At which biaxial strain in the (001) plane does the minimum direct gap of CsPbBr3 (cubic perovskite) reach 1.19 eV, within 0.01 eV? Calculations with LDA in VASP 6.6.1 answer this. Calculations are available only at the following settings: -0.75, 0, +0.75 and +1.5 %.

The first run, at 0 %, gives 1.16 eV.

This is too low, and one run does not show which way to go. A second run at +0.75 % gives 1.19 eV. With this value inside the tolerance, no further runs are needed.